## Finding the right thickness of a film with (10-10) faces for a target mean nearest-neighbour distance of SiC (NiAs type)

For SiC (NiAs type), which thickness of a film with (10-10) faces brings the mean nearest-neighbour distance to 1.959 Å, give or take 0.002 Å? We find out by running LDA in CP2K 2026.2. Keep in mind that the runs are limited to 4.9, 7.4, 9.9 and 12.4 Å.

The first run, at 12.4 Å, gives 1.977 Å. We started at the edge of the range and landed too high. From here the search can only go one way, so we try 9.9 Å. This gives 1.969 Å.

The direction was right, but we are not there yet. At 4.9 Å, further on, we get 1.943 Å. Since 4.9 Å and 9.9 Å bracket the target, the next run is at 7.4 Å, between them, and gives 1.960 Å. This is within the tolerance, and no further runs are needed.

The following table gathers the runs discussed above and keeps the order in which they were run.

```json
[
  {"thickness (Å)": 12.4, "mean nearest-neighbour distance (Å)": 1.977},
  {"thickness (Å)": 9.9, "mean nearest-neighbour distance (Å)": 1.969},
  {"thickness (Å)": 4.9, "mean nearest-neighbour distance (Å)": 1.943},
  {"thickness (Å)": 7.4, "mean nearest-neighbour distance (Å)": 1.960}
]
```